Tuning the transverse strain of Bi7Sb (R3m) by strain along [0001] under uniaxial stress

At which strain along [0001] under uniaxial stress does the transverse strain of Bi7Sb (R3m) come to -0.39 %, within 0.04 %? Calculations with PBE in VASP 6.6.1 answer this. Runs are available only at the following settings: -2, -1, +1 and +2 %.

At -2 %, the starting point, the result is 0.43 %.

Going to -1 % is the natural next step, because the value is too high and a crystal that is stretched in one direction usually shrinks across it. The run at -1 % gives 0.21 %.

A linear estimate from the last two runs points to about +1.7 %. The run is made at +2 %, the nearest available setting, and yields -0.39 %.

The result lies within the tolerance, and the search is finished.

The following table gathers every run described so far, listed in the order they were done.

<table>
<tr><th>strain (%)</th><th>transverse strain (%)</th></tr>
<tr><td>-2</td><td>0.43</td></tr>
<tr><td>-1</td><td>0.21</td></tr>
<tr><td>2</td><td>-0.39</td></tr>
</table>